To find the pressure at which the band gap of K2TaNbO6 (P4/mmm) comes to 1.565 eV, give or take 0.008 eV, I did a series of PBE runs in VASP. The only settings available for runs are 0, 5, 10 and 15 GPa.

First run: 15 GPa, result 1.718 eV. The next run uses 10 GPa and gives 1.672 eV. I chose it because the first run, made at the extreme setting, gave a result that was too high, so only settings on one side were left. Drawing a straight line through the last two results puts the target near -1.6 GPa. So next is 0 GPa, giving 1.563 eV. That is within the tolerance, so the search ends here.

The table below lists every run from this page in the order they were done.

```
pressure (GPa)  band gap (eV)
15                      1.718
10                      1.672
0                       1.563
```